Among 14 sheets that contain iodine, the one with an ionisation energy of 6.29 eV, within 0.05 eV, was sought. The ionisation energy was calculated for one candidate at a time at the PBE+D3(BJ) level with GPAW 26.7.0. For each candidate, the mean nearest-neighbour distance obtained in earlier calculations is summarized in the table below.

<table>
<tr><th>candidate</th><th>form</th><th>mean nearest-neighbour distance (Å)</th></tr>
<tr><td>CuAgI2</td><td>2 layers</td><td>2.7134</td></tr>
<tr><td>AgI</td><td>2 layers</td><td>2.8974</td></tr>
<tr><td>Bi2PICl2</td><td>single layer</td><td>2.7434</td></tr>
<tr><td>AuI</td><td>3 layers</td><td>2.6646</td></tr>
<tr><td>AsI3</td><td>2 layers</td><td>2.8699</td></tr>
<tr><td>CdGeI4</td><td>3 layers</td><td>3.0000</td></tr>
<tr><td>CdPbI4</td><td>single layer</td><td>3.0630</td></tr>
<tr><td>SnPbI6</td><td>2 layers</td><td>2.9445</td></tr>
<tr><td>Ga2Te2ICl</td><td>2 layers</td><td>2.4827</td></tr>
<tr><td>YSbI6</td><td>2 layers</td><td>3.0209</td></tr>
<tr><td>BiI3</td><td>3 layers</td><td>3.0921</td></tr>
<tr><td>PbI2</td><td>single layer</td><td>3.2437</td></tr>
<tr><td>SbI3</td><td>2 layers</td><td>3.0260</td></tr>
<tr><td>HgI2</td><td>single layer</td><td>2.8454</td></tr>
</table>

Among sheets that contain iodine, a larger mean nearest-neighbour distance has been found in earlier results to go mostly with a higher ionisation energy, and the selection was guided accordingly. A value of 5.82 eV was obtained for the first candidate, CdGeI4. This result is too low, so a crystal with a larger mean nearest-neighbour distance was chosen next: PbI2, whose mean nearest-neighbour distance is 3.2437 Å. It gave 6.32 eV. With this value, the crystal sought was found, and no further candidates were examined.